Which strain along [100] under uniaxial stress gives Ti2GeO6 (C222) a volume per atom of 19.207 Å³, within 0.007 Å³? Each run is a CHGNet 0.3.0 calculation in the chgnet package. The available settings are -1.2, 0, +1.2 and +2.4 %, and no runs can be made at other values.

At 0 % the calculation gives 19.261 Å³.
The value so far is too high. Since stretching a crystal usually gives it more volume, the next setting is -1.2 %, which gives 19.206 Å³.
The search ends at -1.2 %. Value 19.206 Å³, target 19.207 Å³, two runs in total.
Exactly 19.207 Å³ corresponds to about -1.18 %, by interpolation.